For Mg2ZnCdO4 (P4/mmm), the biaxial strain in the (110) plane giving a maximum zone-centre phonon frequency without LO shift of 586.0 cm⁻¹ within 3.0 cm⁻¹ is sought by calculation (MACE-MPA-0, MACE). Only the following settings are open for runs: -2, -1, 0, +1 and +2 %.

Run 1, at 0 %, gives 535.3 cm⁻¹. Too low. One run does not show which way to go, so a second run at +1 %: 522.4 cm⁻¹. The value moved away from the target, so the next run is at -1 %, on the opposite side. It gives 560.1 cm⁻¹. Straight-line estimate: -2.4 %. Next run at the nearest available setting, -2 %. Result 586.6 cm⁻¹. The target was 586.0 cm⁻¹, and this result is within tolerance. Done.